# Search among films with (11-20) faces for a target surface energy

Goal: find among 9 films with (11-20) faces a crystal whose surface energy is 0.64 J/m², within 0.08 J/m². Each candidate was calculated separately with PET-MAD-S 1.6 in UPET 0.3.1.

Values of mean nearest-neighbour distance for all candidates were available from earlier calculations:

```
candidate          crystal structure    film  mean nearest-neighbour distance (Å)
AlGa2As3(11-20)                 P3m1   6.1 Å                               2.4380
CaAl2Si2(11-20)                P-3m1   8.3 Å                               2.5778
HgCdTe2(11-20)                   R3m   4.7 Å                               2.7613
WSiC2(11-20)                     R3m   4.7 Å                               1.8584
GaCuAsBr(11-20)                  R3m   4.1 Å                               2.3215
Zr2CN(11-20)                    R-3m   4.9 Å                               2.2553
Al4InAs3P2(11-20)                R3m   4.0 Å                               2.3592
AlInAs2(11-20)                  P3m1  12.4 Å                               2.4867
MoSiC2(11-20)                 P6_3mc   4.6 Å                               1.8552
```

Among films with (11-20) faces, a larger mean nearest-neighbour distance had mostly gone with a lower surface energy in earlier results, and we chose candidates accordingly.

1. For WSiC2(11-20), the first candidate, the result was 2.35 J/m².
2. Too high. The next candidate, Al4InAs3P2(11-20), had a larger mean nearest-neighbour distance of 2.3592 Å and came out at 0.64 J/m².

The result was within the tolerance, and the search ended with this crystal.